Target: a band gap of 3.140 eV for Ta2Zn4O9 (P-3c1), within 0.010 eV. Variable: biaxial strain in the (0001) plane. Method: LDA in VASP. For this search, runs are limited to -1.5, -1, -0.5 and 0 %.

The first run, at 0 %, gives 2.897 eV.

The first run used the outermost setting and gave a value that is too low. Only settings on one side remain, so the next run uses −0.5 %. It gives 2.977 eV.

Fitting a straight line to the last two results puts the target near −1.52 %. The run is made at −1.5 %, the nearest available setting, and gives 3.140 eV.

The value is within the tolerance. The search ends.